The effective electron mass of crystals of space group Fd-3m that contain oxygen and the search for a set value

We have 8 crystals of space group Fd-3m that contain oxygen. We want one whose effective electron mass is 0.21 mₑ, give or take 0.03 mₑ. The effective electron mass comes from r2SCAN calculations in the unnamed code, one crystal after another. The table lists the band gap for each candidate. These values come from earlier calculations.

```
candidate  band gap (eV)
Gd2Ti2O7             3.2
In2Sn2O7             1.1
Sn2Sb2O7             2.4
Y2Ti2O7              3.3
In2Si2O7             2.7
La2Ti2O7             3.3
In2Ge2O7             2.1
La2Sn2O7             3.5
```

We use a trend from earlier results. In crystals of space group Fd-3m that contain oxygen, the effective electron mass is mostly larger when the band gap is larger. The search begins with Sn2Sb2O7, which gives 0.40 mₑ. Since the result is too high, we choose a crystal with a smaller band gap. This is In2Ge2O7, at 2.1 eV. Its result is 0.22 mₑ. Done. In2Ge2O7 has 0.22 mₑ, close enough to 0.21 mₑ. In total: two runs.